# Screening crystals that contain tin for their formation energy

Among 16 crystals that contain tin, which one has a formation energy of −0.4430 eV/atom to within 0.1000 eV/atom? We calculate the formation energy with PBEsol in VASP 6.6.1, taking one candidate at a time.

The following table gives the volume per atom for each candidate. All values come from earlier calculations.

```
candidate      structure  volume per atom (Å³)
Al3Cu2Sn            Fmm2                 15.82
HfSn3S8             Pmmm                 22.30
Rb2Mg5Sn3         I4/mmm                 29.53
La2Sc2SiSn          I4mm                 26.31
Ge2SnTe2Se          P3m1                 26.27
Cu3Sn4O12           Im-3                 11.58
AgAu2Sn          Heusler                 18.65
Ge7Sn5                Cm                 27.52
ZrHfSn2Pb4O12       Amm2                 13.97
Sn2Se3S               C2                 29.56
Zr2GeSnO8           P2/m                 11.83
Ti4Zn3SnO12         Im-3                 10.40
Cu2SnBi            P-6m2                 19.66
ZrTiSnPbO6           R3m                 13.33
SiSn3O8             Pmm2                 11.12
InAuSn2            P-3m1                 25.66
```

To guide the choice, we rely on earlier results for crystals that contain tin: in these, a larger volume per atom is mostly found together with a higher formation energy. Our first calculation is for ZrHfSn2Pb4O12, and the result is −2.0501 eV/atom. We are below the target, so a crystal with a larger volume per atom comes next. For InAuSn2, with 25.66 Å³, the value is −0.1006 eV/atom. A linear estimate based on the last two points places the target at a volume per atom of roughly 23.61 Å³. We therefore calculate HfSn3S8, whose volume per atom of 22.30 Å³ is closest, and obtain −0.4223 eV/atom. This crystal therefore meets the target of −0.4430 eV/atom within the tolerance, and the search ends after three runs.